For Ga (diamond), the volume per atom is sought that gives a pressure of −2.6 GPa to within 0.3 GPa. Each setting is evaluated with RPBE in VASP. Runs can be carried out at 24.49, 25.555, 26.62, 27.685 and 29.814 Å³, and at no other settings.

At 24.49 Å³, the initial calculation yields 3.3 GPa. It is known that a smaller volume means a higher pressure. With the current value too high, the search therefore continues at 26.62 Å³, where the result is 0.1 GPa. According to a linear estimate from the last two runs, the target lies at about 28.4 Å³. A run at the nearest available setting, 27.685 Å³, gives −0.9 GPa. A straight line through the last two runs reaches the target at about 29.5 Å³. The nearest available setting is 29.814 Å³, which gives −2.5 GPa. Since the target of −2.6 GPa is met within the tolerance, the search stops here.